The biaxial strain in the (001) plane at which ReMo3Se3S5 (Pm) reaches a target density

We sought the biaxial strain in the (001) plane at which the density of ReMo3Se3S5 (Pm) reaches 6.824 g/cm³, within 0.020 g/cm³, using PBE+D3(BJ) calculations in GPAW. Calculations are available only at -1.5, -0.75, 0, +0.75 and +1.5 %.

The first run, at 0 %, gave 6.749 g/cm³.

So far the result is too low. It is known that stretching a crystal usually lowers its density. The search therefore moves to -1.5 %. There the value is 6.914 g/cm³.

A straight line through the last two runs reaches the target at about -0.68 %. The nearest available setting is -0.75 %, which gave 6.835 g/cm³.

This lies within the tolerance of the target value. No further runs are needed.

The table that follows reports each run in the order of calculation.

| strain (%) | density (g/cm³) |
|---|---|
| 0 | 6.749 |
| -1.5 | 6.914 |
| -0.75 | 6.835 |